**Finding the thickness of a film with (001) faces that gives Ta (bcc) the wanted mean nearest-neighbour distance**

The task was to determine the thickness of a film with (001) faces that brings the mean nearest-neighbour distance of Ta (bcc) to 2.727 Å within 0.003 Å. I used PBEsol in GPAW for this. Only the settings 4.9, 8.2, 11.5 and 14.8 Å can be run, and no values in between.

I began at 11.5 Å, which gave 2.789 Å.

Since the value was too high and the direction was not yet known, I made a second run at 4.9 Å, obtaining 2.726 Å. With this result the target is met within the tolerance, after two runs.